Using Quantum ESPRESSO with PBE, the formation energy was computed candidate by candidate to find which of 11 crystals that contain aluminium comes to -0.5706 eV/atom within 0.1000 eV/atom. Each candidate's mean nearest-neighbour distance has been obtained in earlier calculations. The values are summarised in the following table.

```json
[
  {"candidate": "AlGaIn2O4", "structure": "P-31m", "mean nearest-neighbour distance (Å)": 2.05},
  {"candidate": "AlGa3PN3", "structure": "P3m1", "mean nearest-neighbour distance (Å)": 1.99},
  {"candidate": "Nb2AlC", "structure": "P6_3/mmc", "mean nearest-neighbour distance (Å)": 2.36},
  {"candidate": "AlTlAsP", "structure": "P3m1", "mean nearest-neighbour distance (Å)": 2.52},
  {"candidate": "AlGa2InAs2N2", "structure": "P3m1", "mean nearest-neighbour distance (Å)": 2.18},
  {"candidate": "Al3InSb4", "structure": "P-43m", "mean nearest-neighbour distance (Å)": 2.72},
  {"candidate": "TaNbAl2O8", "structure": "Immm", "mean nearest-neighbour distance (Å)": 1.96},
  {"candidate": "TaAl2Ni", "structure": "I4/mmm", "mean nearest-neighbour distance (Å)": 2.75},
  {"candidate": "Ba2TaAlO6", "structure": "P4/mmm", "mean nearest-neighbour distance (Å)": 2.15},
  {"candidate": "LuAl2BiO6", "structure": "P4/mmm", "mean nearest-neighbour distance (Å)": 2.02},
  {"candidate": "Al6As2C3", "structure": "R-3m", "mean nearest-neighbour distance (Å)": 2.13}
]
```

Since, for crystals that contain aluminium, a larger mean nearest-neighbour distance has mostly been found together with a higher formation energy, this trend served as a guide for the choice.

Calculation starts with AlGaIn2O4, which gives -1.7518 eV/atom. Below target. Next is Nb2AlC, chosen for its larger mean nearest-neighbour distance (2.36 Å), with the result -0.5836 eV/atom. Hence this crystal is the one being looked for, and no further candidates need to be examined.